Sought: the thickness of a film with (111) faces at which Li2Se (antifluorite) has an ionisation energy of 4.747 eV, within 0.009 eV. Calculated with PBEsol in ABINIT 10.8.3. Runs are possible only at the following settings: 3.4, 6.9, 10.3 and 13.7 Å.

The search starts at 6.9 Å, with a result of 4.692 eV. Too low. With one run the direction is unknown, so a second run is made at 13.7 Å: 4.568 eV. The result moved away from the target, so 3.4 Å, on the other side, is next: 4.750 eV. This meets the target within the tolerance. The search ends after three runs.